Calculations with GLLB-SC in GPAW 26.7.0 show at which strain along [001] under uniaxial stress the band gap of CdPbS2O6 (Pm) comes to 4.55 eV, within 0.01 eV. Before these calculations, the structures were relaxed with a different method, PBEsol. Only the settings 0, +1, +2 and +3 % are available for runs.

First, a run at +2 %. It gives 4.48 eV.
This is too low. One run does not show which way to go. So a second run is made at +1 %. It gives 4.41 eV.
The last two runs suggest, on a straight line, about +3.0 %. So the next run is at +3 %, the nearest setting. It gives 4.55 eV.
This meets the target of 4.55 eV within the tolerance. The search ends after three runs.